# Finding the biaxial strain in the (001) plane that gives BaSrHfSnO6 (P4_2/mmc) the wanted band gap

We want to know at what biaxial strain in the (001) plane the band gap of BaSrHfSnO6 (P4_2/mmc) comes to 4.44 eV, give or take 0.05 eV. To find out, we run PBEsol in VASP. Runs can only be done at the following settings: -4.5, -3, -1.5 and 0 %.

Starting at -3 %, we obtain 4.10 eV. We are below the target and do not yet know which way to go, so we also run at 0 %. That gives 3.41 eV. The linear estimate from the last two runs is about -4.5 %. At -4.5 %, the nearest available setting, we get 4.42 eV. The result lies within the tolerance, which completes the search.